# Finding a crystal with a given band gap among crystals of space group I-4

Among 10 crystals of space group I-4, one with a band gap of 0.4 eV, within 0.1 eV, was to be found. Candidates were calculated one at a time with PBE in VASP. Earlier calculations have already provided the volume per atom of every candidate. These values are listed here:

| candidate | volume per atom (Å³) |
|---|---|
| CaLa4HgSe8 | 26.830 |
| SrCaWMoO8 | 14.392 |
| CaLa4ZnSe8 | 26.436 |
| CaLa4CdSe8 | 26.622 |
| BaSrRuSnO6 | 13.681 |
| YTaSi2O8 | 10.187 |
| ScAl2InN4 | 12.771 |
| Ti2VAlO8 | 9.649 |
| ZnGa2Se4 | 25.060 |
| Si5PbN8 | 10.905 |

For crystals of space group I-4, a larger volume per atom has been found in earlier results to go mostly with a smaller band gap. The choice was guided by this.

A value of 3.7 eV was obtained for SrCaWMoO8, the first candidate. Too high a result was obtained, and the next candidate, CaLa4CdSe8, was picked for its larger volume per atom of 26.622 Å³. Its result is 1.3 eV. The result exceeded the target, and CaLa4HgSe8, whose volume per atom was 26.830 Å³, was chosen for its larger volume per atom. It gave 0.4 eV. The target of 0.4 eV is met within the tolerance, so this crystal is the one that was sought.